The question here is which of 12 films that contain mercury has an ionisation energy of 5.289 eV, to within 0.030 eV. I calculated the ionisation energy of the candidates one after another with PBE, using VASP.

Table 1 lists the mean nearest-neighbour distance of each candidate, taken from earlier calculations.

```
candidate,crystal structure,film,mean nearest-neighbour distance (Å)
Cd3HgSe2S2(010),Cm,4.3 Å,2.5196
Mg2ZnHgTe4(11-20),R3m,4.6 Å,2.7008
ZnCdHg2S4(010),Cm,4.1 Å,2.3884
CdHgAsI(11-20),R3m,9.2 Å,2.6200
Cd3Hg2Te4Se(100),I-4m2,9.3 Å,2.7683
CdHgTeSe(11-20),R3m,9.1 Å,2.6990
Hg3TeSe2(010),Imm2,6.8 Å,2.6897
CdHg4Te5(100),I-4m2,4.7 Å,2.7927
HgCdSe2(11-20),P3m1,4.4 Å,2.6000
Zn2BeHg2Te5(11-20),R3m,4.4 Å,2.5920
Cd2HgSeS2(11-20),P3m1,8.6 Å,2.5346
Hg2PBr(11-20),R3m,6.5 Å,2.4764
```

Earlier results for films that contain mercury show that those with a larger mean nearest-neighbour distance mostly have a lower ionisation energy. I used this trend to guide the choice of candidates. I started the search with Hg3TeSe2(010), whose ionisation energy came out as 5.124 eV. This is too low, so I turned to a crystal with a smaller mean nearest-neighbour distance: CdHgAsI(11-20), whose mean nearest-neighbour distance is 2.6200 Å. It gave 5.294 eV. The crystal thus meets the criterion, and the search was complete after two runs.